We sought the pressure at which the density of ZrRu (CsCl type) reaches 9.809 g/cm³, within 0.020 g/cm³, using PBEsol calculations in VASP. Runs can be carried out only at 0, 2, 4 and 8 GPa, with no intermediate settings.

The first run, at 0 GPa, gives 9.456 g/cm³. It is known that pressure raises the density. As the value reached so far is too low, the search moves to the side this points to, where 2 GPa gives 9.548 g/cm³. A straight line through the last two runs reaches the target at about 7.7 GPa. The nearest available setting is 8 GPa, which gives 9.813 g/cm³. The result lies close enough to 9.809 g/cm³ to fall within the tolerance, and no further runs are needed.